Search for the pressure at which LaLuO3 (R-3c) reaches a target band gap

This section describes a search for the pressure that brings the band gap of LaLuO3 (R-3c) to 3.70 eV, with a tolerance of 0.01 eV. All runs use LDA (VWN) in FLEUR. Relaxed structures from PBEsol served as input for the calculations reported here. No setting other than 0, 4, 8, 12 and 16 GPa can be used in a run.

The first run is made at 0 GPa and gives 3.82 eV. Because the first run was placed at the end of the available range and its value was too high, the search is restricted to the settings on one side. The next run uses 8 GPa, and 3.78 eV is obtained. The direction of the last step was correct, but its size was too small. A further step to 12 GPa gives 3.74 eV. The last two runs are joined by a straight line, which meets the target at roughly 16.0 GPa. A run at 16 GPa, the nearest available setting, yields 3.68 eV. The search is closed without a setting that meets the tolerance. For 12 GPa and 16 GPa, neighbouring settings, the results enclose the target of 3.70 eV, but both miss it by more than allowed. 16 GPa gives the closer result, 3.68 eV. From a linear fit through the two results, about 14.7 GPa is estimated for the target.